## Finding the biaxial strain in the (10-10) plane that gives ZrSiC2 (P6_3mc) a chosen mean nearest-neighbour distance

For ZrSiC2 (P6_3mc), we search for the biaxial strain in the (10-10) plane that brings the mean nearest-neighbour distance to 1.9477 Å, accepting any result within 0.0020 Å. All runs use PET-OMat-S in UPET 0.3.1. Runs are available at -3, -2, -1 and 0 % and at no other settings.

The search opens with a run at 0 %, which gives 1.9686 Å. The value obtained so far is too high. Since stretching a crystal usually moves its atoms apart, the next run uses −1 %, which gives 1.9570 Å.

From the last two results, a linear estimate places the target at roughly −1.8 %. The run at −2 %, the nearest available setting, yields 1.9470 Å. The result is close enough to the target of 1.9477 Å, and no further runs are needed.